We have 8 crystals of space group C2 and want one with an effective hole mass of 0.476 mₑ, give or take 0.020 mₑ. The effective hole mass is calculated with GFN1-xTB, using tblite 0.8.0, for one crystal at a time.

The table below lists the band gap of each candidate, taken from earlier calculations.

```
candidate    band gap (eV)
Zr3HfSe7S             0.54
Si5Ge6Sn              0.37
Cd2CuAg3I8            2.67
Zr3HfSe2S6            0.74
Si5SnC6               1.97
SiGe7Sn2C10           2.38
Cd2Cu3AgI8            2.58
Si9Ge5                0.34
```

Earlier results for crystals of space group C2 suggest a trend: a larger band gap usually comes with a larger effective hole mass. The choice of candidates follows this trend.

The search starts at Si5Ge6Sn, and the effective hole mass we obtain is 0.171 mₑ. That is too low, so we turn to a crystal with a larger band gap: Si5SnC6, with 1.97 eV. It gives 0.793 mₑ. Too high. We therefore choose Zr3HfSe2S6, with a smaller band gap of 0.74 eV, and obtain 0.472 mₑ. So this crystal fits the target within the tolerance, and we stop here.